Screening films that contain palladium for a specified net spin moment per atom

The aim here is to identify, among 13 films that contain palladium, a crystal whose net spin moment per atom equals 0.9 μB within 0.1 μB. Candidates are calculated one after another with PBEsol in VASP. Previous calculations supply the following values of the density of states near the Fermi level for the candidates.

| candidate | crystal structure | film | DOS within 0.2 eV of the Fermi level (states/eV per atom) |
|---|---|---|---|
| FeCo2Pd2(100) | C2/m | 10.9 Å | 1.0 |
| Mn2CoPd(110) | P4/mmm | 8.3 Å | 1.0 |
| NiPd3(001) | C2/c | 6.6 Å | 1.8 |
| Ni4Pd(10-11) | R-3m | 4.4 Å | 1.8 |
| CoNiPd(110) | I4mm | 5.5 Å | 1.4 |
| Co3Pd2(110) | I4/mmm | 3.7 Å | 1.3 |
| NiCuPd2(110) | – | 8 Å, Cu at the surface | 1.5 |
| FeNi2Pd(100) | I4/mmm | 5.4 Å | 1.1 |
| MnPdTe2(10-10) | P-3m1 | 10.7 Å | 0.5 |
| CoPd(110) | Pmmm | 8.5 Å | 1.0 |
| Mn2NiPd(110) | P4/mmm | 6.1 Å | 0.6 |
| FePd(110) | P4/mmm | 5.7 Å | 1.0 |
| VMnNiPd(110) | – | 8 Å, V at the surface | 1.2 |

Among films that contain palladium, a higher density of states near the Fermi level has in earlier results mostly gone together with a smaller net spin moment per atom. The search draws on this tendency. The first candidate is FePd(110), for which the net spin moment per atom comes out as 1.7 μB. This result is too high, so a crystal with a higher density of states near the Fermi level is taken next: NiCuPd2(110), with a density of states near the Fermi level of 1.5 states/eV per atom. It gives 0.3 μB. A straight line through the preceding two results meets the target at a density of states near the Fermi level of approximately 1.3 states/eV per atom. The candidate closest to this is Co3Pd2(110), with 1.3 states/eV per atom, and it yields 1.3 μB. Drawing a straight line through the two most recent results, the target corresponds to a density of states near the Fermi level of approximately 1.4 states/eV per atom. The closest remaining candidate is CoNiPd(110), at 1.4 states/eV per atom, which gives 1.0 μB. Accordingly, this is the crystal that was looked for, and no further candidates need be examined.